We are looking for a crystal among 11 crystals of four elements whose formation energy is -2.7787 eV/atom to within 0.1000 eV/atom. The formation energy is calculated for one candidate after another, using WC in SIESTA 5.4.2. We do not need to calculate the mean atomic mass, because it is already known for all candidates, and the table lists it.

```
candidate           mean atomic mass (u)
Al2GaSb2N (P3m1)                   63.54
Al3Sb2As4P (Imm2)                  65.51
Sc2AlInO6 (R3)                     32.77
CsLaSn2S6 (P4/mmm)                 70.16
Mg2Mn2Te3Se (P3m1)                 77.53
LiScRu2O6 (I-42m)                  35.00
Ag6AsPO6 (R3)                      60.65
BaTi2PbO6 (Amm2)                   53.63
Li2HgSiSe4 (I-42m)                 69.80
Al5Sb3AsP (Cm)                     60.61
GaCd2CuS4 (Cm)                     60.79
```

Our choice was guided by earlier results for crystals of four elements, which show that those with a higher mean atomic mass mostly also have a higher formation energy.

The calculation for Li2HgSiSe4, the first candidate, gives -0.7723 eV/atom. That is too high. The next candidate should have a lower mean atomic mass, so we choose LiScRu2O6, with 35.00 u, and obtain -1.7254 eV/atom. That lies above the target, so we move to Sc2AlInO6, which has a lower mean atomic mass of 32.77 u. The calculation gives -2.9903 eV/atom. At this point the search comes to an end. The rule and the results so far call for a mean atomic mass between 32.77 u and 35.00 u, but every candidate still untried lies outside that range. The closest value obtained was -2.9903 eV/atom, for Sc2AlInO6.